## Searching crystals of three elements for a target density

The question here is which of 9 crystals of three elements has a density of 9.1 g/cm³, within 0.1 g/cm³, with the density calculated for one candidate at a time at the LDA level in VASP 6.6.1.

The table below gives the mean atomic mass of each candidate, which is known beforehand.

```
candidate  structure  mean atomic mass (u)
Sb4Te3S3        C2/m                    97
Y4As2Te3       P-6m2                    99
NaMgP         P6_3mc                    26
In3AsP2         P3m1                    80
ZrNiGe        P6_3mc                    74
AlIn5N6         P31m                    57
Sc3TiN4        Pm-3m                    30
W4Se5S3           Pm                   102
NaNbSe2     P6_3/mmc                    68
```

Earlier results for crystals of three elements point to a common trend: where the mean atomic mass is higher, the density is mostly higher as well. This relation guided the choice of candidates.

1. ZrNiGe is taken as the first candidate and yields 8.1 g/cm³.
2. The value lies below the target, which points to a candidate whose mean atomic mass is higher. For In3AsP2, with 80 u, the result is 5.2 g/cm³.
3. Against expectation, In3AsP2 takes the search further from the target, showing that the mean atomic mass does not account for everything. Because the last value is too low, W4Se5S3 is chosen next for its higher mean atomic mass of 102 u, yielding 9.1 g/cm³.

The crystal thus satisfies the requirement, and the search concluded after three runs.